A search for a wanted effective hole mass among crystals of space group C2/m

There are 11 crystals of space group C2/m to choose from. The aim is an effective hole mass of 2.09 mₑ, within 0.07 mₑ. Candidates are calculated one after the other with PBEsol in the unnamed code.

For each candidate, earlier calculations provide the band gap. The table collects these values.

| candidate | band gap (eV) |
|---|---|
| Li3Ag5O4 | 0.8 |
| YSc3Al2N6 | 0.4 |
| HfCu2Se3 | 0.4 |
| Li3AlGa2O6 | 4.5 |
| Sc2Al2InN5 | 1.7 |
| Ti3GeO8 | 1.4 |
| Ca2TaN3 | 0.8 |
| Y6AlInN8 | 0.6 |
| Tl2CuAuO2 | 0.7 |
| Mg6Se5S | 1.9 |
| Mg2V2O7 | 2.5 |

Earlier results for crystals of space group C2/m help here. In them, band gap and effective hole mass mostly increase together. The choice of candidate follows from this.

The search begins with Y6AlInN8, which gives 0.68 mₑ. This is below the target. A larger band gap should help. Mg2V2O7 has a band gap of 2.5 eV, and its result is 2.04 mₑ. This crystal meets the target within the tolerance. No further candidates are needed.